We look for the biaxial strain in the (001) plane that gives Si3Ge5 (Cm) a band gap of 0.332 eV, within 0.007 eV. Each run is an r2SCAN calculation in GPAW. Runs were possible at a fixed set of settings only. These were 0, +0.5, +1 and +1.5 %.

A first calculation at 0 % gives 0.421 eV.

A value that is too high at an end of the range leaves just one direction to go. So the search moves to +1 %. This run gives 0.336 eV.

That is within the tolerance, and the search ends.